Here the question is which of 9 crystals of two elements reaches a band gap of 3.8 eV, within 0.2 eV. We answer it by calculating one candidate after another with r2SCANh in VASP. We already know the mean atomic mass of every candidate and list it below.

```
candidate    structure  mean atomic mass (u)
RbBr       zinc blende                 82.69
PtSe2        CdI2 type                117.67
GaSb       zinc blende                 95.74
KBr          CsCl type                 59.50
NaH          rock salt                 12.00
CaF2          fluorite                 26.02
BAs        zinc blende                 42.87
KCl        zinc blende                 37.27
AgBr         rock salt                 93.89
```

The choice follows a trend from earlier results for crystals of two elements: those with a higher mean atomic mass mostly have a smaller band gap.

The search starts with GaSb, whose band gap comes out at 1.0 eV.

Too low, so we pick a crystal with a lower mean atomic mass. The choice is KBr, at 59.50 u, which gives 5.4 eV.

From the last two results, a linear estimate places the target at a mean atomic mass of about 72.68 u. We choose RbBr, whose mean atomic mass of 82.69 u is nearest, and obtain 5.3 eV.

The value lies above the target, and AgBr, with a higher mean atomic mass of 93.89 u, comes next. The calculation yields 2.0 eV.

No untried candidate has a mean atomic mass between 82.69 u and 93.89 u, the range in which the results so far and the guiding rule place the wanted crystal. The search therefore ends here, after four runs. It comes closest to the target of 3.8 eV with RbBr, at 5.3 eV.